Goal: find which of 12 crystals that contain cadmium has a band gap of 2.7 eV, within 0.1 eV. Candidates are calculated one at a time with r2SCAN in the unnamed code.

Each candidate's mean atomic mass is known beforehand:

| candidate | mean atomic mass (u) |
|---|---|
| ZnCdPbO4 (Pmma) | 64.14 |
| Zn2CdS3 (Imm2) | 56.56 |
| Cd3HgTe2SeS (Cm) | 113.01 |
| Zn4CdTeSe4 (Imm2) | 81.74 |
| Mg3Zn2CdO6 (P31m) | 34.34 |
| Cd3P2 (Pn-3m) | 79.84 |
| MgCd4Te5 (R3m) | 111.19 |
| CdHg2Se3 (P3m1) | 125.08 |
| Mg2CdO3 (P-3m1) | 34.84 |
| CdHgTeS (P-4m2) | 118.16 |
| K4CdAsP (R3m) | 53.53 |
| ZnCd2C3N6 (C2/m) | 34.19 |

The choice is guided by earlier results for crystals that contain cadmium: there, a higher mean atomic mass mostly means a smaller band gap.

Starting with Zn4CdTeSe4, we obtain a band gap of 1.1 eV.

This is too low, so next is a crystal with a lower mean atomic mass: ZnCd2C3N6, with 34.19 u. It gives 2.7 eV.

This crystal fits the target within tolerance, so the search stops here.